This search went through 15 crystals of space group Immm that contain silicon to find one with a shear modulus of 80 GPa, within 3 GPa, with the shear modulus obtained for each candidate in turn from PBEsol calculations in the unnamed code. We started from the formation energy of the candidates, which earlier calculations had already provided, as given below.

| candidate | formation energy (eV/atom) |
|---|---|
| CoNi4Si10 | -0.50 |
| HfSi2 | -0.44 |
| Ti2SiGeO8 | -2.66 |
| Si3SnO8 | -2.40 |
| Nb2NiSi2 | -0.80 |
| TaNbSi2 | -0.35 |
| SiGe3Sn4O16 | -1.80 |
| Mn3Fe6SiGe2 | -0.25 |
| SiGeSn6O16 | -1.82 |
| Sc2AlSi2 | -0.76 |
| Si3GeSn4O16 | -2.02 |
| TiNbSi2 | -0.54 |
| Nb2CoSi2 | -0.77 |
| SiGeSn2O8 | -1.91 |
| NbWSi2 | -0.13 |

Earlier results for crystals of space group Immm that contain silicon showed that those with a higher formation energy mostly had a lower shear modulus, and this guided the choice of candidates.

First, Nb2NiSi2 was calculated, giving a shear modulus of 134 GPa. Because the last result was too high, NbWSi2, with a higher formation energy of -0.13 eV/atom, was calculated next and gave 78 GPa. This crystal met the requirement, and no further candidates were checked.